Using UPET 0.3.1 at the PET-MAD-S 1.6+D3(BJ) level, we calculate the elastic constant C12 of 12 crystals that contain gallium one at a time until a value of 354 GPa, within 1 GPa, is found.

The candidates are listed below together with their volume per atom, as obtained in earlier calculations.

```
candidate          volume per atom (Å³)
Ga4Te2SeS (P3m1)                  26.47
AlGa2InSb4 (P3m1)                 30.03
GaTlGe2Te2 (R3m)                  29.61
AlGa2Sb3 (P3m1)                   28.63
Al3GaBiAs3 (R3m)                  24.63
GaAlP2 (P3m1)                     20.14
GaAgSe2 (I-42d)                   24.41
AlGa2As3 (I-4m2)                  22.50
AlGa3TlSb5 (R3m)                  30.15
GaBN2 (P-6m2)                     12.77
Ga5SbAs4 (R3m)                    23.61
AlGa4As5 (R3m)                    22.47
```

Earlier results for crystals that contain gallium indicate that those with a larger volume per atom mostly have a lower elastic constant C12, and this trend guides the choice of candidates.

For the first candidate, GaAlP2, the calculated elastic constant C12 is 55 GPa. Since the result lies below the target, the next candidate should have a smaller volume per atom. The choice is GaBN2 (12.77 Å³), giving 354 GPa. The target is reproduced within the tolerance, and this crystal is accordingly selected.